**Search over biaxial strain in the (111) plane for a target Fermi velocity in TiRu (CsCl type)**

We want to know the biaxial strain in the (111) plane at which TiRu (CsCl type) has a Fermi velocity of 6.04 ×10⁵ m/s, to within 0.02 ×10⁵ m/s. The runs below were done with PBE in CP2K. Keep in mind that runs exist for 0, +1.2, +2.4 and +3.6 % only.

At +2.4 %, the first run gives 6.15 ×10⁵ m/s. That is too high, and one run alone does not show which way to go, so a second run is made at 0 %. It gives 6.37 ×10⁵ m/s. From a linear estimate based on the last two runs, the target should lie at about +3.6 %. Running at +3.6 %, the closest available setting, gives 6.03 ×10⁵ m/s. This is within the tolerance, so the search stops here.